This search asks at which strain along [010] under uniaxial stress Ge3SnO8 (Immm) reaches a density of 6.36 g/cm³, within 0.01 g/cm³. LAMMPS with rigid-ion Morse supplies the values. The available runs use -0.8, 0, +0.8 and +1.6 %, and nothing lies in between.

We start at 0 % and obtain 6.41 g/cm³. So far the value is too high. We know that stretching a crystal usually lowers its density. This points to +1.6 % as the next setting, and it yields 6.35 g/cm³.

This meets the target of 6.36 g/cm³ within the tolerance, after two runs in total. The runs suggest, by interpolation, that exactly 6.36 g/cm³ lies at about +1.333 %.